Among 11 crystals that contain silicon, one with a formation energy of 0.3561 eV/atom (tolerance 0.0800 eV/atom) is sought. Candidates are calculated one by one using PBE in VASP. Earlier calculations give the following values of mean nearest-neighbour distance for the candidates.

| candidate | structure | mean nearest-neighbour distance (Å) |
|---|---|---|
| W3MoSi6Ge2 | C2/m | 2.63 |
| CoNi3Si8 | Pm-3m | 2.33 |
| NiSi2 | CdI2 type | 2.37 |
| Ti3Co2NiSi2Ge | Pm | 2.42 |
| Zn3Pt4Si3 | P2/m | 2.47 |
| SiPb3 | R3m | 2.80 |
| CaGaNi2Si | I4mm | 2.48 |
| SnSiO4 | I4_1md | 1.82 |
| TiSiPb2O6 | P4/mmm | 2.04 |
| ZrRuSi2 | P4/mmm | 2.77 |
| W3MoSi8 | Immm | 2.61 |

Guiding rule, from earlier results for crystals that contain silicon: the mean nearest-neighbour distance and the formation energy mostly rise together, so a larger mean nearest-neighbour distance points to a higher formation energy.

The search begins with CoNi3Si8, for which the result is -0.4095 eV/atom.

Too low. Moving to a larger mean nearest-neighbour distance, W3MoSi6Ge2 (2.63 Å) is calculated and yields -0.2539 eV/atom.

Below target. The next candidate, SiPb3, has a larger mean nearest-neighbour distance of 2.80 Å and returns 0.3891 eV/atom.

This is the crystal that was looked for, and the search ends.